The target is a Fermi velocity of 6.942 ×10⁵ m/s for ScAl3 (Cu3Au type), within 0.020 ×10⁵ m/s. We calculate with LDA in FLEUR to locate the biaxial strain in the (001) plane that gives it. We take the crystal structures as relaxed with PBE and do not relax them again. Runs are available at -1.5, -0.75, 0, +0.75 and +1.5 % and at no other setting.

The first run, at 0 %, gives 7.089 ×10⁵ m/s. Too high so far. Lacking a direction from a single run, we calculate at −0.75 % and obtain 7.154 ×10⁵ m/s. A straight line through the last two runs reaches the target at about +1.70 %. The nearest available setting, +1.5 %, gives 6.788 ×10⁵ m/s. The linear estimate from the last two runs points to about +0.55 %, so we run at +0.75 %, the closest available setting. It yields 6.946 ×10⁵ m/s. The setting +0.75 % gives 6.946 ×10⁵ m/s and so meets the target. We stop after four runs.